At which share of Se replaced by Te does the density of states near the Fermi level of Hf2Sn2Se5S3 (Pm) come to 0.146 states/eV per atom, within 0.005 states/eV per atom? The question was answered with r2SCAN+D3(BJ) calculations carried out in VASP 6.6.1. Runs are available at 20, 60, 80 and 100 % and at no other settings, which means the setting in question can only be one of these.

The initial run is made at 100 % and gives 0.254 states/eV per atom.

The first run sat at one end of the available settings, and its value came out too high. That left settings on one side only, so the search moved to 80 %, which gave 0.249 states/eV per atom.

Continuing in the same direction, the next run at 20 % gives 0.146 states/eV per atom.

That is close enough to 0.146 states/eV per atom to fall within the tolerance, and no further runs were needed.